At which biaxial strain in the (001) plane does the volume per atom of SiO2 (rutile) come to 7.649 Å³, to within 0.020 Å³? Calculations with PBEsol in VASP are used to answer this. Calculations are available only at the following settings: -3, -2, -1 and 0 %.

The search begins at 0 %, where the result is 7.867 Å³.
So far the result is too high. It is known that stretching a crystal usually gives it more volume. The search therefore moves to −1 %, which yields 7.752 Å³.
From the last two runs, a linear estimate puts the target at about −1.9 %. Of the settings available, −2 % lies closest, and there the result is 7.639 Å³.
The result is within the tolerance, so no further run is needed. In total, three runs were made.